On the strain along [11-20] under uniaxial stress required for a given transverse strain of Ga4In2SbAs5 (P3m1)

The aim was a transverse strain of -0.269 % for Ga4In2SbAs5 (P3m1), to within 0.050 %, by adjusting the strain along [11-20] under uniaxial stress. The calculations used r2SCAN in GPAW. Runs are possible at -2, -1, +1 and +2 % and at no other settings.

At -1 %, the calculation gives 0.238 %.

At this point the result is too high. It is known that a crystal that is stretched in one direction usually shrinks across it, so the search moves to +1 %. This gives -0.241 %. This meets the target within the tolerance. The search is complete after two runs.